## TiSiC2 (P3m1): adjusting biaxial strain in the (0001) plane to reach a target mean nearest-neighbour distance

At which biaxial strain in the (0001) plane does the mean nearest-neighbour distance of TiSiC2 (P3m1) reach 1.9351 Å, within 0.0009 Å? We answer this with LDA calculations in SIESTA. We can only run the calculations at -1, 0, +1 and +2 %.

Run one is at 0 %. It gives 1.9296 Å.

Our value is too low, and stretching a crystal usually moves its atoms apart. The search therefore moves to +1 %, where we get 1.9351 Å. The result matches the target within the tolerance, so we stop here.